# Search over share of P replaced by Sb for a target bulk modulus in LiZnP (half-Heusler)

This section describes a search for the share of P replaced by Sb that brings the bulk modulus of LiZnP (half-Heusler) to 57.16 GPa, within a tolerance of 0.50 GPa. All runs used PBEsol in SIESTA 5.4.2. Runs could be performed only at 0, 25, 50, 75 and 100 %.

The search begins at 75 %, with a result of 58.60 GPa. This is too high, and a single run does not show in which direction to move, so a second run was made at 100 %. It gives 57.36 GPa. This is within the tolerance of the target, and the search ends here.